Task: find which of 14 crystals that contain niobium has a formation energy of -2.9723 eV/atom, within 0.1000 eV/atom. Formation energy calculated one candidate at a time with LDA in SIESTA. Candidates with their mean nearest-neighbour distance, as calculated before:

| candidate | structure | mean nearest-neighbour distance (Å) |
|---|---|---|
| ZrTi2NbSi8 | Pmm2 | 2.500 |
| TaNbMo2As8 | Cm | 2.566 |
| KNbO3 | Amm2 | 2.092 |
| LiNbO3 | R-3 | 1.929 |
| ZrNb2Pb3O9 | Pm | 2.141 |
| NbVCr2O8 | Pmmm | 1.906 |
| NbWO5 | I4mm | 1.861 |
| NbWSi4 | C2/m | 2.619 |
| TaNbSi2 | P4/mmm | 2.533 |
| ZrNbO4 | R-3m | 2.138 |
| TaNbAl2O8 | Cm | 1.850 |
| NbBiC2 | R3m | 2.117 |
| TaNbN2 | C2 | 2.186 |
| Rb2NbSbO6 | Fm-3m | 2.159 |

Previous results for crystals that contain niobium: larger mean nearest-neighbour distance, mostly higher formation energy. Used to order the candidates.

Began with ZrNb2Pb3O9, which gives -2.5365 eV/atom. Too high, so the search moves to a smaller mean nearest-neighbour distance. KNbO3, with 2.092 Å, gives -3.0012 eV/atom. This crystal fits. No further candidates checked.